This section searches for the biaxial strain in the (001) plane at which SrPtGe3 (I4mm) has a mean nearest-neighbour distance of 2.6773 Å, within 0.0020 Å. The runs use PET-OMat-S in UPET. At present, the runs are limited to -4.5, -3, -1.5 and 0 %.

The first run, at -4.5 %, gives 2.6434 Å.

So far the result is too low, and stretching a crystal usually moves its atoms apart. This points to -1.5 % as the next setting. It gives 2.6622 Å.

A linear estimate from the previous two runs gives about +0.9 %. Next comes 0 %, the nearest available setting, with 2.6764 Å.

This meets the target: at 0 % the value is 2.6764 Å, close enough to 2.6773 Å, after three runs in all.